The question was at which biaxial strain in the (110) plane the band gap of BaAg2O2 (I4_1/amd) would come to 1.79 eV, with a tolerance of 0.01 eV. Calculations with PBEsol in VASP 6.6.1 were used to answer it. Runs could be carried out only at -0.5, 0, +0.5 and +1 %.

The first run, at +1 %, gave 1.75 eV.

The first result, obtained at the end of the available range, was too low. Only one direction was left to search, and +0.5 % was tried next. It gave 1.79 eV. With this result inside the tolerance, the search was complete after two runs.